# Finding the right biaxial strain in the (110) plane for a chosen minimum direct gap in Li2Se (antifluorite)

The aim is to find the biaxial strain in the (110) plane that gives Li2Se (antifluorite) a minimum direct gap of 3.320 eV, within 0.010 eV. This is worked out with a series of calculations using PBE in CP2K 2026.2. Runs are possible at 0, +0.5, +1 and +1.5 %, and at no other settings.

A first calculation at 0 % yields 3.343 eV. The opening run sat at one end of the range of settings, and its value was too high. With only one direction left to explore, we move to +0.5 %, which produces 3.292 eV. The target of 3.320 eV turns out to lie in a gap between two neighbouring settings, 0 % and +0.5 %. Neither result is within the tolerance, so no setting qualifies. The closer one is 0 %, with 3.343 eV, and a straight-line estimate between them places the target at about +0.23 %.